**Searching crystals of three elements for a given maximum zone-centre phonon frequency without LO shift**

We seek, among 17 crystals of three elements, one with a maximum zone-centre phonon frequency without LO shift of 147 cm⁻¹ (tolerance 30 cm⁻¹). Candidates are calculated one by one with PET-OMAD-S in UPET 0.3.1.

We begin with the mean nearest-neighbour distance of each candidate, known from earlier calculations.

```
candidate  structure  mean nearest-neighbour distance (Å)
Sc2PbTe4        Pnma                                2.921
Cd2TeSe        I-42d                                2.685
TaCu2Ir       P4/mmm                                2.629
AuIrMo6         Pm-3                                2.541
CdSO4           Cmcm                                1.612
HfWC            P3m1                                2.174
AlGa3Sb4        P3m1                                2.647
LiAlS2         I-42d                                2.299
LiAlTe2        I-42d                                2.651
NaAuPb          Fmmm                                2.959
NbSbS4          Cmmm                                2.465
NiCuSb2        P-3m1                                2.567
Ag2AuSb2        Aea2                                2.740
B3SbAs2        I-4m2                                2.113
BaAl2C2        P-3m1                                2.278
ZrTa3Si4        Pmm2                                2.639
TiWO5           Amm2                                1.882
```

We are guided by earlier results for crystals of three elements: where the mean nearest-neighbour distance is larger, the maximum zone-centre phonon frequency without LO shift is mostly lower.

The first candidate is TaCu2Ir. Its maximum zone-centre phonon frequency without LO shift comes out at 223 cm⁻¹. Above target, so the next candidate has a larger mean nearest-neighbour distance. This is Ag2AuSb2, at 2.740 Å, giving 174 cm⁻¹. The result agrees with the target of 147 cm⁻¹ within the tolerance, so this is the crystal sought.